Adjusting the pressure to set the lattice parameter c of Ti7C3N4 (I4mm)

For Ti7C3N4 (I4mm), the question is which pressure brings the lattice parameter c to 29.6188 Å, within 0.0090 Å. Runs with GFN1-xTB in tblite settle it. For this question the available settings are 0, 1.5, 3 and 4.5 GPa, and the answer must be drawn from among them.

We begin at 0 GPa and obtain 29.7453 Å. The value so far is too high. Since pressure usually shortens the lattice parameters, the next setting lies on the side that corrects this, and it is 1.5 GPa. It gives 29.6843 Å. A straight line through the last two points meets the target at about 3.1 GPa. The nearest available setting, 3 GPa, yields 29.6239 Å. This lies within the tolerance of the target, so the search ends after three runs.